For Ga2AsP (P-4m2), the biaxial strain in the (001) plane is sought at which the volume per atom equals 21.585 Å³ within a tolerance of 0.020 Å³. The calculations are done with PET-OMAD-S in UPET. A run may be performed at each of the settings -0.5, 0, +0.5 and +1 %, but at no other setting.

A first run is made at 0 %. It gives 21.367 Å³. It is known that stretching a crystal usually gives it more volume. As the value so far is too low, the next setting lies on the side this indicates, and the run at +0.5 % gives 21.473 Å³. Drawing a straight line through the last two points puts the target near +1.03 %. The next run is therefore made at +1 %, the nearest available setting, and gives 21.578 Å³. The result agrees with the target of 21.585 Å³ within the tolerance, so the search is complete after three runs.